Sought: the pressure that gives Zn3Cd2SeS4 (R3m) a mean nearest-neighbour distance of 2.382 Å ± 0.001 Å. Method: PBEsol. Program: VASP 6.6.1. Calculations are available only at 0, 0.5, 1 and 1.5 GPa.

Run 1: 0 GPa, result 2.392 Å. The result is too high. The next setting, 1 GPa, was taken on the side indicated by the fact that pressure usually brings the atoms closer together. It gave 2.381 Å. This is within the tolerance of the target, and the search ends. The setting for exactly 2.382 Å, interpolated from the runs, is about 0.909 GPa.